The ionisation energy of 13 films that contain lithium is calculated one by one with HSE06@PBE (GPAW) until one reaches 7.31 eV within 0.10 eV. Structures relaxed beforehand with PBEsol.

Band gap for each candidate, from earlier calculations:

```json
[
  {"candidate": "Li3Ag2Br5(001)", "crystal structure": "–", "film": "14 Å, Ag at the surface", "band gap (eV)": 2.36},
  {"candidate": "Li2ZrN2(10-11)", "crystal structure": "P-3m1", "film": "5.0 Å", "band gap (eV)": 2.28},
  {"candidate": "LiBr(001)", "crystal structure": "rock salt", "film": "10.8 Å", "band gap (eV)": 6.06},
  {"candidate": "Li5BrCl4(010)", "crystal structure": "Immm", "film": "10.3 Å", "band gap (eV)": 6.00},
  {"candidate": "CaLi2GeO4(100)", "crystal structure": "I-42m", "film": "7.7 Å", "band gap (eV)": 5.17},
  {"candidate": "Li2SnO3(100)", "crystal structure": "Cmc2_1", "film": "10.1 Å", "band gap (eV)": 3.93},
  {"candidate": "LiInS2(11-20)", "crystal structure": "R3m", "film": "5.6 Å", "band gap (eV)": 3.20},
  {"candidate": "NaLiAsPN4(100)", "crystal structure": "I-4", "film": "12.4 Å", "band gap (eV)": 2.25},
  {"candidate": "Li2CdSiO4(100)", "crystal structure": "C2/m", "film": "19.2 Å", "band gap (eV)": 3.14},
  {"candidate": "LiGaSeS(100)", "crystal structure": "Pmn2_1", "film": "7.8 Å", "band gap (eV)": 3.12},
  {"candidate": "NaLiCl2(11-20)", "crystal structure": "R-3m", "film": "9.4 Å", "band gap (eV)": 5.92},
  {"candidate": "LiAlO2(11-20)", "crystal structure": "R-3m", "film": "14.0 Å", "band gap (eV)": 5.25},
  {"candidate": "Na2LiN3O6(010)", "crystal structure": "Imm2", "film": "15.4 Å", "band gap (eV)": 4.12}
]
```

The choice of candidates relies on earlier results for films that contain lithium, in which a larger band gap has mostly come with a higher ionisation energy.

1. Run 1, Li2ZrN2(10-11): ionisation energy 3.40 eV.
2. This is too low, so the next candidate has a larger band gap: LiBr(001), with 6.06 eV. It gives 7.40 eV.

Accepted as the crystal looked for. Total: two runs.